It is to be determined at which strain along [0001] under uniaxial stress the density of Sc2InN3 (P-3m1) reaches 6.097 g/cm³, within 0.007 g/cm³. This is answered by calculations with LDA in GPAW. No setting other than -2, -1, 0, +1 and +2 % can be used in a run.

The initial setting is 0 %, for which the calculation gives 6.063 g/cm³.

The next setting is -2 %, since the value so far is too low and stretching a crystal usually lowers its density. The run with -2 % returns 6.133 g/cm³.

The last two runs are joined by a straight line, which meets the target at roughly -1.0 %. A run at -1 %, the nearest available setting, yields 6.098 g/cm³.

This result is accepted as within the tolerance, and the search is concluded.